### Strain along [010] under uniaxial stress required for a target volume per atom in AlGaInP3 (Cm)

This record addresses the following question: at which strain along [010] under uniaxial stress does the volume per atom of AlGaInP3 (Cm) reach 22.51 Å³, within 0.02 Å³? The answer is determined by calculations with SevenNet-0 in SevenNet 0.13.0. Results exist for the settings -4.5, -3, -1.5 and 0 % only. Intermediate settings were not computed.

Starting at -3 %, the value obtained is 22.22 Å³. As stretching a crystal usually gives it more volume, and the value obtained so far was too low, the search continued with 0 %. The result was 22.50 Å³. As the result falls within the tolerance, the search is complete.